The aim is the biaxial strain in the (10-10) plane at which the density of TaVCN (P3m1) comes to 10.578 g/cm³, within 0.030 g/cm³. The runs use PET-OMat-S in UPET. Calculations are available only at 0, +1.5, +3 and +4.5 %.

Starting at +3 %, the value is 10.141 g/cm³. It is known that stretching a crystal usually lowers its density. The value so far is too low, so the search continues with 0 %, which yields 10.582 g/cm³.

This is within the tolerance, so the search ends. Interpolating between the runs places exactly 10.578 g/cm³ at about +0.03 %.